The volume per atom of MnPS3 (C2/m) was to be brought to 20.07 Å³, within 0.02 Å³, by choice of the strain along [010] under uniaxial stress. The runs used rev-vdW-DF2 in VASP. Only the settings -1.5, -0.75, 0, +0.75 and +1.5 % were available for the runs.

The run at 0 % came first and gave 19.93 Å³. The next setting, +0.75 %, was chosen on the side indicated by the fact that stretching a crystal usually gives it more volume, as the value so far was too low. It gave 20.01 Å³. From the last two runs, a linear estimate pointed to about +1.31 %. At +1.5 %, the nearest setting available, the result was 20.08 Å³. With this the target was reached within the tolerance. The search took three runs in total.